## Finding a crystal with a given elastic constant C33 among crystals that contain bismuth

Calculations with SevenNet-l3i5 (SevenNet) were run on one candidate after the other to find which of 15 crystals that contain bismuth has an elastic constant C33 of 95 GPa, with a tolerance of 7 GPa. Listed below is the mean nearest-neighbour distance for each candidate, as known from earlier calculations.

```
candidate      structure  mean nearest-neighbour distance (Å)
AlCo2Ag2Bi          P3m1                                2.531
LuYBi2O6            P3m1                                2.315
ZnBi2O6         P4_2/mnm                                2.116
Ba2ScBiO6         P4/mmm                                2.279
Sr2AlBiO6         P4/mmm                                2.124
LuScBi2O6           P3m1                                2.266
Na2Pb6BiSbO12        R-3                                2.210
NaBiTeO           P4/nmm                                2.704
ScRuBi2O6             R3                                2.140
Bi3Sb5               R3m                                2.979
TiAlBi2O6             R3                                2.020
CdBiO3                R3                                2.216
RbBiO2              R-3m                                2.588
Fe2BiSbO6             R3                                2.019
Mn2Cu2BiAs          P4mm                                2.678
```

The choice of candidates was guided by earlier results for crystals that contain bismuth, in which those with a larger mean nearest-neighbour distance mostly show a lower elastic constant C33.

For ScRuBi2O6, the first candidate, the result is 112 GPa. The value lies above the target. The search therefore moves to CdBiO3, whose mean nearest-neighbour distance of 2.216 Å is larger, and obtains 105 GPa. From a straight line through the two most recent results, the target corresponds to a mean nearest-neighbour distance of roughly 2.325 Å. The nearest remaining candidate, LuYBi2O6 (2.315 Å), gives 159 GPa. With LuYBi2O6, the result departs from the target instead of approaching it, so the mean nearest-neighbour distance cannot be the only factor. As the value is above the target, RbBiO2 is chosen next for its larger mean nearest-neighbour distance of 2.588 Å, and it gives 98 GPa. The search thus ends with this crystal, which meets the target within the tolerance.